Among 12 crystals that contain hafnium, one is sought whose formation energy lies within 0.1000 eV/atom of -1.0646 eV/atom. The formation energy is obtained candidate by candidate from r2SCAN calculations in VASP 6.6.1.

The mean nearest-neighbour distance of each candidate is known from earlier calculations and is listed below.

```
candidate   structure  mean nearest-neighbour distance (Å)
Hf3Pt4Si           Pm                                 2.57
ZrHfTiN3       P2_1/m                                 2.20
HfSn3Se8         R-3m                                 2.70
ZrHfW2Mo2        Imm2                                 2.83
Hf4ZnCdO10       Amm2                                 2.02
HfRuPb2O6      P4/mmm                                 2.16
HfPtSi           Pnma                                 2.55
HfNb2N3        I4/mmm                                 2.18
ScHfGa4          Pmmm                                 2.62
LiHf2BiO6       Fm-3m                                 2.20
Hf3SiO8          Cmmm                                 1.92
HfTaSi         P4/nmm                                 2.72
```

Among crystals that contain hafnium, a larger mean nearest-neighbour distance has mostly gone with a higher formation energy in earlier results, and the choice is guided by this.

1. The search begins with HfPtSi, which gives -1.1740 eV/atom.
2. The value lies below the target, so Hf3Pt4Si, whose mean nearest-neighbour distance of 2.57 Å is larger, is calculated next, giving -1.0419 eV/atom.

That result is within the tolerance, and this crystal is therefore the one sought.